### The pressure at which TiAl6Ni (C2/m) reaches a given density

The runs below search for the pressure that gives TiAl6Ni (C2/m) a density of 3.992 g/cm³, allowing 0.020 g/cm³ either way. They were done with LDA in CP2K. The data set contains runs for 0, 2.5, 5 and 10 GPa, and for no other settings.

Starting at 0 GPa, the calculation gives 3.920 g/cm³. So far the value is too low. It is known that pressure raises the density. This points to 5 GPa as the next setting, and the run there gives 4.082 g/cm³.

A linear estimate from the last two runs gives about 2.2 GPa. The next run is therefore at 2.5 GPa, the nearest available setting, and the result is 4.003 g/cm³. This is within the tolerance, and the search ends after three runs.